The task is to find, among 14 crystals of four elements, a crystal whose formation energy is -2.863 eV/atom within 0.070 eV/atom. The calculations use PBEsol in the unnamed code. They are done one candidate at a time.

The mean atomic mass is available for all candidates:

| candidate | structure | mean atomic mass (u) |
|---|---|---|
| TaNbCN | Pmm2 | 74.97 |
| Hf2TiVSi4 | Pm | 71.02 |
| AgAu2Pd2Pt | Amm2 | 151.62 |
| CdCo6Hg2Si3 | Cmmm | 79.29 |
| Al8FeRuOs2 | Pm | 62.77 |
| Li2La2Si3O10 | I4/mmm | 31.53 |
| CdPtTeSe | P4/mmm | 128.52 |
| Ti3NbAl2N2 | P3m1 | 39.81 |
| Mg2CdWO6 | Imm2 | 44.09 |
| YNi2B2C | I4/mmm | 39.99 |
| Pd3Pt3SiGe2 | Pm | 119.76 |
| LiNbAlP3 | Ama2 | 36.62 |
| Cu2BiSbS4 | Pmn2_1 | 73.26 |
| ZrHf3Nb4N8 | P-6m2 | 69.40 |

Earlier results on crystals of four elements help here. Where the mean atomic mass is higher, the formation energy is mostly higher. The next candidate is chosen on this basis.

1. We start with Cu2BiSbS4. The result is -0.313 eV/atom.
2. The last result is too high. So the next candidate has a lower mean atomic mass: Li2La2Si3O10, at 31.53 u. It gives -2.833 eV/atom.

The target was -2.863 eV/atom. This crystal meets it, so the search stops here.